**Finding the biaxial strain in the (100) plane that gives AlCuGeSe4 (I-4) the wanted mean nearest-neighbour distance**

The mean nearest-neighbour distance of AlCuGeSe4 (I-4) depends on the biaxial strain in the (100) plane. Target: 2.3978 Å, tolerance 0.0008 Å. Each run is a PBEsol calculation in GPAW 26.7.0. Results can be obtained only for -2, -1, 0, +1 and +2 %.

First run, at 0 %: 2.4033 Å. The last result was too high. The next step follows because stretching a crystal usually moves its atoms apart. It is −2 %, which gives 2.3953 Å. The last two points, joined by a straight line, hit the target near −1.4 %. Next run: −1 %. Result: 2.3993 Å. The target 2.3978 Å sits between the results for −2 % and −1 %. These settings are neighbours, and no setting lies between them. Neither result is within the tolerance. Best result: 2.3993 Å, from −1 %. Estimated crossing point on a straight line: about −1.4 %.